This brief searches 10 crystals that contain cadmium for a band gap of 1.236 eV within 0.040 eV. Candidates are calculated one by one with LDA (VWN) in FLEUR. Structures come from an earlier relaxation with HSE06. Known values of mean atomic mass for all candidates are as follows.

| candidate | structure | mean atomic mass (u) |
|---|---|---|
| Cd2SiGeP4 | I-4 | 56.18 |
| CdHgS2 | R3m | 94.28 |
| CdSe | wurtzite | 95.69 |
| CdSiP2 | I-42d | 50.61 |
| CdTe | zinc blende | 120.00 |
| CdS | zinc blende | 72.23 |
| LiAlCd2Se4 | I-42m | 71.83 |
| AlCd2AgSe4 | I-42m | 84.44 |
| CdPb2SeS2 | P-3m1 | 111.65 |
| Cd2SnO4 | Pbam | 58.22 |

In crystals that contain cadmium, as earlier results show, a smaller band gap mostly accompanies a higher mean atomic mass. The search uses this as a guide. Starting with CdS, the calculated band gap is 0.805 eV. The result falls short, so a lower mean atomic mass is tried: Cd2SiGeP4, at 56.18 u, gives 1.183 eV. Drawing a straight line through the last two points gives a mean atomic mass of roughly 53.93 u. Nearest among the rest is CdSiP2 (50.61 u), yielding 1.255 eV. The result is close enough to the target, and the search among crystals stops here.